The question is at which pressure the mean nearest-neighbour distance of Cu3Pt (Cu3Au type) reaches 2.588 Å, within 0.001 Å. I answered it with PBEsol calculations in GPAW 26.7.0. Any run would have to use one of 0, 1.5, 3 and 4.5 GPa.

I started at 0 GPa. That gives 2.601 Å. Right now the value is too high. Since pressure usually brings the atoms closer together, I moved to 3 GPa. The value there is 2.588 Å. This is close enough to 2.588 Å. The search ends after two runs.